Pressure as a means of setting the density of CaMg2As2 (P-3m1)

This section determines the pressure at which CaMg2As2 (P-3m1) attains a density of 3.686 g/cm³, within 0.010 g/cm³, using PBEsol calculations carried out in VASP. Calculations are available at 0, 1, 2, 3 and 4 GPa and at no other settings.

Starting at 0 GPa gives a value of 3.453 g/cm³.

With the current result too low, the next step follows from the fact that pressure raises the density. That step is 1 GPa, and its value is 3.516 g/cm³.

Fitting a straight line to the last two runs gives an estimate of about 3.7 GPa for the target. With 4 GPa as the nearest available setting, the result is 3.688 g/cm³.

With this result inside the tolerance, the search stops here, having taken three runs.